The task is to find the strain along [010] under uniaxial stress at which ZnCd4SeS4 (Cm) has a density of 5.00 g/cm³, within 0.01 g/cm³. I use Stillinger-Weber in LAMMPS 22 Jul 2025 for the calculations. I can only run the calculations at -2.4, -1.2, 0, +1.2 and +2.4 %, so the answer must be picked from these settings.

Starting at -1.2 %, I obtain 4.97 g/cm³. The value so far is too low. Since stretching a crystal usually lowers its density, I know which side to search on, and I try -2.4 % next. It gives 5.00 g/cm³. The result lies within the tolerance, so I am done after two runs.